The search concerned LaHO2 (P2_1/m): at which biaxial strain in the (001) plane would its effective electron mass be 0.565 mₑ, within 0.004 mₑ? It was carried out with PBEsol in VASP. Only the settings -4.5, -3, -1.5 and 0 % were open to calculation.

At 0 %, the first calculation yielded 0.527 mₑ.
A value that was too low came from the first run, which had used the outermost setting. This left settings on a single side, and the run with -3 % that came next gave 0.563 mₑ.
Since the value was within the tolerance, the search concluded, having required two runs in all.